## Ga4Sb3As (P-43m): mean nearest-neighbour distance against strain along [001] under uniaxial stress

Exercise: at which strain along [001] under uniaxial stress does the mean nearest-neighbour distance of Ga4Sb3As (P-43m) reach 2.5923 Å, within 0.0006 Å? We answer this with SevenNet-l3i5 calculations in SevenNet. Consider only -2, -1, 0, +1 and +2 %, since runs at any other setting are not possible here.

At 0 %, the calculation yields 2.5858 Å. The current result is too low. It is known that stretching a crystal usually moves its atoms apart. The search therefore moves to +1 %, which gives 2.5890 Å. From the last two runs, a linear estimate gives +2.0 %. The run at the nearest setting, +2 %, yields 2.5923 Å. Since this agrees with the target 2.5923 Å within the tolerance, the search stops here.